The lattice parameter a of B2PN (P-6m2) is to be brought to 2.900 Å, within 0.001 Å. The required pressure is found by runs with r2SCAN+D3(BJ), done in VASP. The runs are limited to 0, 1, 2 and 3 GPa.

A first run at 0 GPa gives 2.905 Å. The present value is too high. The side to search is set by a known relation: pressure usually shortens the lattice parameters. Accordingly 2 GPa is used. It yields 2.896 Å.

A straight line through the last two results points to about 1.1 GPa. The closest available setting, 1 GPa, gives 2.900 Å. The result is close enough to 2.900 Å, and the search is complete.